# Effect of biaxial strain in the (0001) plane on the strain normal to the plane of SnSe2 (CdI2 type)

The question is at which biaxial strain in the (0001) plane the strain normal to the plane of SnSe2 (CdI2 type) reaches -1.24 %, within 0.20 %. We answer it with PBE+D3(BJ) calculations in GPAW 26.7.0. Keep in mind that the calculations are available at -2, -1, +1 and +2 % and at no other settings.

Starting at -1 %, we obtain 1.07 %. The current value is too high, and a crystal that is stretched in a plane usually gets thinner across it. This points to +2 % as the next setting. The run gives -2.51 %. From a linear estimate through the last two points, the target should be reached at roughly +0.9 %. Running at the nearest setting, +1 %, gives -1.20 %. That meets the target within the tolerance, which ends the search after three runs.